For Al2AsP (R3m), we search for the pressure at which the band gap equals 1.376 eV within 0.010 eV. All runs use PBE in the unnamed plane-wave code. Only 0, 2, 4 and 8 GPa are available as settings for the runs.

We start at 0 GPa and obtain 1.421 eV. The run at the extreme setting returns a value above the target. This leaves settings on one side only, and the next candidate there is 4 GPa. It yields 1.320 eV. The last two runs, joined by a straight line, reach the target near 1.8 GPa. The run at 2 GPa, the nearest setting, returns 1.369 eV. We accept this result, since it falls within the tolerance around the target 1.376 eV. The search ends after three runs.